The question for ZrNCl (single layer) is which biaxial strain in its plane gives an electron affinity of 4.73 eV within 0.04 eV. Runs with r2SCAN in GPAW settle it. Before these calculations, all structures were relaxed with a different method, PBEsol. We can run the calculation at -2.4, -1.2, 0, +1.2 and +2.4 %, but not at any other setting.

A first run at 0 % yields 4.46 eV.
This is too low, and one run does not show which way to go. A second run at +1.2 % gives 4.65 eV.
Since the last step fell short, we go on to +2.4 %, which returns 4.83 eV.
Between the neighbouring settings +1.2 % and +2.4 %, the result passes 4.73 eV, but neither setting lands within the tolerance. The best available is +1.2 %, which gives 4.65 eV. Interpolating linearly between the two results gives an estimate of about +1.7 %.